Finding a crystal with a target effective hole mass among crystals that contain thallium

Which of 14 crystals that contain thallium reaches an effective hole mass of 0.67 mₑ within 0.04 mₑ? I address this with r2SCAN calculations in GPAW 26.7.0, one candidate after another.

The table gives the band gap of every candidate, as obtained in earlier calculations.

```
candidate,structure,band gap (eV)
In3TlS4,I-42m,0.416
ScTlSe2,R-3m,0.881
TlSbO3,R-3,2.973
TlGeI3,cubic perovskite,0.340
Tl3AsSeS2,Cm,1.226
NaTlS2,R-3m,1.085
TlBr,Cmcm,2.493
TlPbI3,Pnma,2.671
NaTlCl3,Fm-3m,1.064
CsTlBr3,Fm-3m,0.578
CaTlBr3,cubic perovskite,3.717
Tl2CdSe2O6,R-3m,3.426
InTl3S4,I422,0.417
TlCu2Br3,Cmcm,2.110
```

Among crystals that contain thallium, a larger band gap has mostly gone with a larger effective hole mass in earlier results, and I rely on this to choose among the candidates. The first candidate is TlSbO3, for which I obtain 0.78 mₑ. With the result above the target, I move to TlPbI3, whose band gap of 2.671 eV is smaller. The calculation gives 0.87 mₑ. TlPbI3 does not follow the rule of thumb, indicating that factors other than the band gap also count. Since the value is too high, the next candidate should have a smaller band gap. I take TlCu2Br3 (2.110 eV), which yields 1.34 mₑ. The value for TlCu2Br3 runs against the expected trend, so I cannot rely on the band gap alone. Since the value is too high, the next candidate should have a smaller band gap. I take TlGeI3 (0.340 eV), which yields 0.03 mₑ. Following a straight line through the last two results, the target should lie near a band gap of 1.205 eV. The closest remaining candidate, Tl3AsSeS2 at 1.226 eV, gives 0.66 mₑ. This crystal is the one sought, as its value is close enough to 0.67 mₑ to meet the tolerance.